Which share of Al replaced by B gives the volume per atom we want for Al5GaAs6 (Cm)

We want the share of Al replaced by B at which Al5GaAs6 (Cm) has a volume per atom of 23.57 Å³, to within 0.40 Å³. To find it we run PBE in GPAW at several settings. Calculations can be done at 0, 20, 60, 80 and 100 %, and at no other setting.

Starting point: 100 %, which gives 15.41 Å³. With the first run at an end of the range and its value too low, there is just one side left to search. Next in line is 80 %, giving 16.86 Å³. Right direction, too small a step. So we continue to 60 % and get 18.43 Å³. Going further in the same direction, we run at 0 % and obtain 23.65 Å³. This is within the tolerance, and the search is complete after four runs. The setting that would give exactly 23.57 Å³ lies, by interpolation, near 0.9 %.